This search determines the biaxial strain in the (001) plane that brings the density of WO3 (P4/ncc) to 6.83 g/cm³ (tolerance 0.02 g/cm³). Each run is an HSE06 calculation in the unnamed code. Runs are available only at -2, -1, 0 and +2 %.

Run 1 at −2 %: 7.23 g/cm³. The last result is too high. Given that stretching a crystal usually lowers its density, the search continues with −1 %. The result there is 7.12 g/cm³. A linear estimate from the last two runs puts the target near +1.6 %. The closest setting available is +2 %, and it yields 6.83 g/cm³. This meets the target of 6.83 g/cm³ within the allowed deviation. No further runs are needed.

The complete set of runs, in the order they were made, appears in the table below.

```
strain (%)  density (g/cm³)
−2                     7.23
−1                     7.12
2                      6.83
```